At what biaxial strain in the (001) plane does the density of states near the Fermi level of MnFe2Co (P2/m) come to 1.609 states/eV per atom, give or take 0.004 states/eV per atom? This search answers the question with LDA calculations run in VASP 6.6.1. The structures were not relaxed with the method used for these calculations. They come from an earlier relaxation with PBE. Runs are available at -2, -1, 0, +1 and +2 % and at no other settings.

The first run, at +1 %, gives 1.528 states/eV per atom.

That is below the target. To learn which way to go we need a second point, and at +2 % the result is 1.480 states/eV per atom.

Drawing a straight line through the last two points puts the target near -0.7 %. We run the closest available setting, -1 %, and obtain 1.598 states/eV per atom.

The last step went the right way but not far enough, so the next run is at -2 %, further on. It gives 1.608 states/eV per atom.

The result is close enough to the target of 1.609 states/eV per atom, and no further runs are needed.